### VF2 (rutile): setting the in-plane stress by changing the biaxial strain in the (001) plane

At which biaxial strain in the (001) plane does the in-plane stress of VF2 (rutile) reach 0.7 GPa, within 0.1 GPa? Calculations with PBE in VASP 6.6.1 answer this. Only the values -1, -0.5, +0.5 and +1 % can be sampled in the calculations.

A first run at +1 % yields 1.3 GPa. The last value was too high. It is known that more stretching needs more tensile stress. This points to -0.5 % as the next setting. The run gave -0.7 GPa. A linear estimate from the last two runs puts the target near +0.55 %. The closest setting is +0.5 %. It gives 0.7 GPa. The value is within the tolerance. No further runs are needed. The search took three runs.